We want to find, among 9 crystals of space group R3, one whose Debye temperature is 617.3 K to within 10.0 K. Each candidate is calculated in turn with MACE-MPA-0 in MACE 0.3.16. The mean atomic mass of each candidate is already known and is listed below.

| candidate | mean atomic mass (u) |
|---|---|
| Sc2AlInS6 | 42.41 |
| Zn2SiSnO6 | 37.35 |
| ScGaBi2O6 | 62.86 |
| Na2Li2TaNb3O12 | 35.58 |
| Sc2AlInO6 | 32.77 |
| LaAl3O6 | 31.59 |
| Lu3GaO6 | 69.06 |
| NaSn2BiO6 | 56.54 |
| Sc2AlInSe6 | 70.55 |

Earlier results help here. Among crystals of space group R3, those whose mean atomic mass is higher mostly have a Debye temperature that is lower, and this guides the choice.

The search opens with NaSn2BiO6, whose Debye temperature is 399.2 K.

The result is too low. Following the rule of thumb, we pick Sc2AlInO6, which has a lower mean atomic mass of 32.77 u, and obtain 613.5 K.

This crystal is the one we were looking for, found after two runs.